Out of 12 crystals that contain indium, we wanted the one whose band gap is 2.6 eV, give or take 0.1 eV. Each candidate was calculated in turn with LDA, using Quantum ESPRESSO 7.5. The crystal structures themselves had been relaxed beforehand with a different method, PBE.

The mean atomic mass of every candidate was known beforehand. Here it is:

```
candidate  structure  mean atomic mass (u)
Li3In2          R-3m                  50.1
In3Ru       P4_2/mnm                 111.4
Al2GaInO6         Cm                  33.5
V3In3N8           Pm                  43.5
ScIn3O6        P-3m1                  48.5
InBSbAs          R3m                  80.6
ScInGe2O7         C2                  37.9
ScInN2          R-3m                  46.9
InN        rock salt                  64.4
Al2GaInN4        I-4                  36.8
In3Pd5          Pbam                 109.6
Sc5InN6          R32                  35.3
```

Among crystals that contain indium, a higher mean atomic mass has mostly gone with a smaller band gap in earlier results. I used that to guide the choice.

1. The first candidate is V3In3N8, and its band gap comes out at 1.2 eV.
2. The value is too low. Going to a lower mean atomic mass leads to Al2GaInO6 at 33.5 u, which gives 2.5 eV.

This crystal is the answer, since its result is within the tolerance of the target.